Calculations with VASP 6.6.1 at the LDA level were carried out candidate by candidate to find which of 11 crystals that contain indium has a formation energy of -2.206 eV/atom within 0.090 eV/atom. The following table collects the mean nearest-neighbour distances of the candidates, which are known from earlier calculations.

| candidate | structure | mean nearest-neighbour distance (Å) |
|---|---|---|
| InAu2As | Pmn2_1 | 2.666 |
| La2GaInO6 | P4/mmm | 2.099 |
| Y3Ga2In3N8 | Cm | 2.226 |
| InBN2 | P-4m2 | 1.763 |
| InPb2AsO6 | P4/mmm | 2.077 |
| InHgS | P4/mmm | 2.698 |
| GaInCd3SnO8 | Cm | 2.039 |
| Al2In2SbAs3 | Amm2 | 2.527 |
| In6SbAs3N2 | P3m1 | 2.394 |
| Ga4In4Se7S | P3m1 | 2.512 |
| AlIn3O6 | R-3 | 2.017 |

Among crystals that contain indium, a larger mean nearest-neighbour distance has mostly gone with a higher formation energy in earlier results, and the choice of candidates is guided by this.

Calculated first, InAu2As has a formation energy of -0.036 eV/atom. The value lies above the target, and the next candidate, AlIn3O6, has a smaller mean nearest-neighbour distance of 2.017 Å. It yields -2.256 eV/atom. This crystal is therefore the one that was looked for, and the search ends after two runs.